The question was which biaxial strain in the (001) plane brings the minimum direct gap of LaScAl2O6 (Imm2) to 3.621 eV, give or take 0.007 eV. I answered it with PBEsol runs in VASP. We can only run it at -1.6, -0.8, 0, +0.8 and +1.6 %.

At -0.8 %, the result was 3.664 eV. That is too high. One run doesn't tell which way to go, so I ran a second one at +0.8 %. It gave 3.729 eV.

From the last two runs, a linear estimate gives roughly -1.86 %. So I ran -1.6 %, the nearest setting. That gave 3.623 eV. This lies within the tolerance of the target. The search took three runs.